Here we search among crystals. There are 9 crystals that contain nickel to choose from. We want a maximum zone-centre phonon frequency without LO shift of 349 cm⁻¹ (within 5 cm⁻¹). Each calculation uses UPET 0.3.1 with PET-OMat-S and covers one candidate.

Each candidate's mean nearest-neighbour distance is known from earlier calculations. The table lists them.

```
candidate	structure	mean nearest-neighbour distance (Å)
NiAgSn	I4/mmm	2.653
Ni3Pd2	C2/m	2.537
Fe5Co4Ni	Cmmm	2.455
Nb4Co4NiRu	P4/mmm	2.613
AlCoNi2	R-3m	2.483
Ni5RhMo2	Amm2	2.541
Co2Ni3Ru3	P-4m2	2.554
NiPdSiGe	P4mm	2.398
CoNiPt2	Cmmm	2.646
```

Here a rule from crystals that contain nickel helps. As the mean nearest-neighbour distance goes up, the maximum zone-centre phonon frequency without LO shift mostly goes down in these crystals. We choose accordingly.

We start with CoNiPt2. The result is 244 cm⁻¹. Since the value is too low, a crystal with a smaller mean nearest-neighbour distance is chosen next. This is AlCoNi2, with 2.483 Å, and it gives 351 cm⁻¹. That is our crystal. In total we made two runs.